Goal of this workflow: a band gap of 1.45 eV (within 0.01 eV) for AlP (zinc blende), reached by adjusting the shear strain between [110] and [001]. Each run is a WC calculation in FLEUR. Before these calculations, the crystal structures had been relaxed with PBEsol. The settings available for a run are 0, +1.2, +2.4 and +3.6 %, and nothing in between.

The first run, at +1.2 %, gives 1.40 eV. We are below the target, but one run does not give us a slope. At +2.4 %, the next run gives 1.34 eV. From the last two runs, a linear estimate lands at about +0.2 %. The closest setting we have is 0 %. There the value is 1.46 eV. The run at 0 % gives 1.46 eV, which is close enough to 1.45 eV. That completes the search in three runs.